# Finding a chosen band gap in one of the crystals of three elements

The task is to find a crystal with a band gap of 7.621 eV, within 0.200 eV, among 11 crystals of three elements. Calculations run one by one with PBE0@PBE in GPAW. The crystal structures were relaxed beforehand with LDA.

Each candidate's mean atomic mass is known in advance:

| candidate | mean atomic mass (u) |
|---|---|
| Al3InN4 (Pm-3m) | 31 |
| AlIn3N4 (Cm) | 53 |
| Zn5CdO6 (Cm) | 45 |
| CdSnO3 (R-3) | 56 |
| GaIn2N3 (P3m1) | 57 |
| ZnHgS2 (P3m1) | 83 |
| SiGeO4 (I4_1md) | 27 |
| Zn8SeS7 (P3m1) | 52 |
| Si3GeO8 (C2) | 24 |
| Tl2TeCl6 (Fm-3m) | 83 |
| Al3AsP2 (P3m1) | 36 |

Known trend for crystals of three elements: as mean atomic mass rises, band gap mostly falls. The choice of candidates follows this.

1. The search starts with AlIn3N4, which gives 2.040 eV.
2. That is too low. Next comes a crystal with a lower mean atomic mass: Si3GeO8, at 24 u. It gives 7.715 eV.

This is the crystal that was looked for. The search ends here.